At which strain along [010] under uniaxial stress does the transverse strain of GaIn2P3 (Imm2) come to 0.23 %, within 0.04 %? This is answered with calculations using PBEsol in VASP. The choice is limited to -1.6, -0.8, +0.8 and +1.6 %, because runs were possible only at these settings.

A first run at -1.6 % results in 0.42 %. Up to this point the value was too high. It is known that a crystal that is stretched in one direction usually shrinks across it, so the search moved to -0.8 % and obtained 0.21 %. This meets the target within the tolerance, which ended the search.